# Crystals of two elements: looking for a given density

Our goal is a density of 1.4 g/cm³, within 0.2 g/cm³, among 9 crystals of two elements. We run PBE in the unnamed code on one candidate at a time.

Before starting, here is the mean atomic mass of every candidate, taken as known.

| candidate | structure | mean atomic mass (u) |
|---|---|---|
| PdB3 | Fm-3m | 35 |
| AlH3 | I4_1/amd | 8 |
| AlCu3 | Cu3Au type | 54 |
| PtB5 | F-43m | 42 |
| KC | Cmmm | 26 |
| KRu | P4/nmm | 70 |
| MoSe3 | Cu3Au type | 83 |
| BiC | CsCl type | 110 |
| Na3S2 | P-3m1 | 27 |

Among crystals of two elements, a higher mean atomic mass mostly goes with a higher density, according to earlier results. That helps us decide which candidate to try.

1. For BiC, the first crystal we try, the result is 10.6 g/cm³.
2. That is too high, so we move to a crystal with a lower mean atomic mass: KC, at 26 u. It gives 1.9 g/cm³.
3. To bring the result down, we choose AlH3, whose mean atomic mass of 8 u is lower. Its result is 1.3 g/cm³.

This crystal meets the target of 1.4 g/cm³ within the tolerance, so we stop after three runs.